### Dependence of the lattice parameter a of GaAs (Pa-3) on pressure

We sought the pressure at which the lattice parameter a of GaAs (Pa-3) reaches 7.01 Å within 0.01 Å, using PBE calculations in GPAW. Calculations are available only at the following settings: 0, 1.5, 3 and 6 GPa.

The first setting, 0 GPa, gives a value of 7.07 Å. Because pressure usually shortens the lattice parameters, a value that is too high indicates on which side the target lies. The next run was therefore made at 1.5 GPa and yielded 7.01 Å. This lies within the tolerance of the target value, and the search therefore stops here.